Which crystal, of 10 silicon-doped crystals, reaches a maximum gap near the Fermi level of 2.0 eV, within 0.1 eV? Candidates are calculated singly with PBEsol in the unnamed code. Known values of the distance to the site's neighbours, from earlier calculations:

```
candidate    crystal structure                      defect  mean distance to neighbours (Å)
Ga7InAs8                    Cm  Si-doped, cell of 32 atoms                            2.417
Ag5PS4Cl2                 Amm2  Si-doped, cell of 48 atoms                            2.140
RbKAl2F8                  Cmmm  Si-doped, cell of 24 atoms                            1.762
BeCdGe2As4                 I-4  Si-doped, cell of 40 atoms                            2.392
Y2CN2O2               P6_3/mmc  Si-doped, cell of 42 atoms                            1.581
Al3InN4                   P3m1  Si-doped, cell of 32 atoms                            1.802
CuIrGeS4                  Imma  Si-doped, cell of 28 atoms                            2.330
Al4SbP3                     Cm  Si-doped, cell of 32 atoms                            2.408
Al4Ga4As3P5                 Cm  Si-doped, cell of 32 atoms                            2.397
Ga7SbAs3P3                Imm2  Si-doped, cell of 28 atoms                            2.381
```

For silicon-doped crystals, earlier results link a larger distance to the site's neighbours to a smaller maximum gap near the Fermi level in most cases, which helps pick the next candidate.

For Si-doped Ag5PS4Cl2, the first candidate, the maximum gap near the Fermi level comes out as 1.3 eV.

Too low. Next comes Si-doped Al3InN4, with a smaller distance to the site's neighbours of 1.802 Å. Result: 1.2 eV.

The result for Si-doped Al3InN4 moved away from the target, against the rule of thumb. So the distance to the site's neighbours is not all that counts. The search continues. Since the value is too low, Si-doped Y2CN2O2 is tried next for its smaller distance to the site's neighbours of 1.581 Å. It gives 2.0 eV.

A match. Search finished after three runs.